Search among crystals that contain platinum for a crystal with a set density

Among 11 crystals that contain platinum, a crystal with a density of 14.55 g/cm³, within 0.40 g/cm³, is sought. Candidates are calculated one after the other with rev-vdW-DF2 in CP2K. The mean atomic mass of each candidate is already known and is listed below.

<table>
<tr><th>candidate</th><th>structure</th><th>mean atomic mass (u)</th></tr>
<tr><td>PtBi2</td><td>Pa-3</td><td>204</td></tr>
<tr><td>PdPtTe4</td><td>P2_1/c</td><td>135</td></tr>
<tr><td>VPt2</td><td>Immm</td><td>147</td></tr>
<tr><td>ZnPt2Sn</td><td>F-43m</td><td>144</td></tr>
<tr><td>Ti2PtW</td><td>P4/mmm</td><td>119</td></tr>
<tr><td>PtWS4</td><td>C2/m</td><td>85</td></tr>
<tr><td>YPt3</td><td>Cu3Au type</td><td>169</td></tr>
<tr><td>NiPtO4</td><td>C2/m</td><td>53</td></tr>
<tr><td>ZnPt3</td><td>Cu3Au type</td><td>163</td></tr>
<tr><td>CoPtO2</td><td>R-3m</td><td>72</td></tr>
<tr><td>PtIrSiGe</td><td>Pm</td><td>122</td></tr>
</table>

Earlier results for crystals that contain platinum show that those with a higher mean atomic mass mostly have a higher density. This trend is used to guide the choice of candidates.

A first calculation was made for Ti2PtW, giving 12.71 g/cm³.

The value is too low. The search moves to a higher mean atomic mass. For ZnPt2Sn, with 144 u, the result is 13.82 g/cm³.

A straight line through the last two results puts the target at a mean atomic mass of about 160 u. Of the remaining candidates, ZnPt3 comes nearest (163 u), and it gave 18.00 g/cm³.

From a straight line through the last two points, the target is expected at a mean atomic mass of about 147 u. The run was made for VPt2, whose mean atomic mass of 147 u is closest, giving 16.79 g/cm³.

At this stage the search is considered complete, with no crystal found. The results so far, read together with the search rule, point to a mean atomic mass between 144 u and 147 u. No untried candidate is located in that range. Of all the results, the one for ZnPt2Sn came closest, at 13.82 g/cm³. The total effort amounted to four runs.